The target is a band gap of 2.285 eV for GaSe (P6_3/mmc), with a tolerance of 0.050 eV. The setting to be varied is the number of layers. All runs use HSE06@PBE in GPAW 26.7.0. Each structure had first been relaxed with a different method, PBE+D3(BJ). Runs are possible at 1, 2, 3 and 4 layers, and at no other setting.

The first setting is 1 layer. It gives 2.869 eV.

The value from the first run is too high. That run used the outermost setting, so nothing lies further in that direction. We therefore turn to 3 layers, and obtain 2.000 eV.

The results at 1 layer and 3 layers bracket the target. We choose 2 layers, which lies between them. The value is 2.259 eV.

This lies within the tolerance of the target, so the search ends.